The search covers 13 crystals that contain bismuth, looking for a formation energy of −2.561 eV/atom with a tolerance of 0.090 eV/atom. Each candidate is calculated separately with SevenNet-0 in SevenNet. For all candidates, the mean atomic mass is available beforehand:

```
candidate          structure  mean atomic mass (u)
AlBiAsP                 P3m1                  85.5
Ag2BiSb                P-6m2                 136.6
CuBiTe2                 R-3m                 131.9
Sr2TaBiO6               Amm2                  66.1
TiPb2BiO6              Fm-3m                  76.7
YPtBi           half-Heusler                 164.3
Pd2BiSb                P-6m2                 135.9
GeBiSbS4               I-4m2                  75.9
KSrHfBiO6              F-43m                  61.0
BiAsO4                P2_1/c                  58.0
YNiBi           half-Heusler                 118.9
LaSc2Al2Bi3O12           P-4                  55.1
La4BiSb3               Pm-3m                 141.2
```

The choice is guided by earlier results for crystals that contain bismuth: in these, a higher mean atomic mass mostly comes with a higher formation energy. The search opens with Sr2TaBiO6, at −2.431 eV/atom. The next candidate, KSrHfBiO6, has a lower mean atomic mass of 61.0 u, chosen because the last result was too high. Its result is −2.274 eV/atom. Contrary to the rule of thumb, KSrHfBiO6 takes the value further from the target, which shows that the mean atomic mass alone does not decide it. The search goes on. A value that is too high calls for a lower mean atomic mass, so LaSc2Al2Bi3O12, whose mean atomic mass is 55.1 u, is calculated next, giving −2.498 eV/atom. The search therefore ends here, with this crystal as the one sought.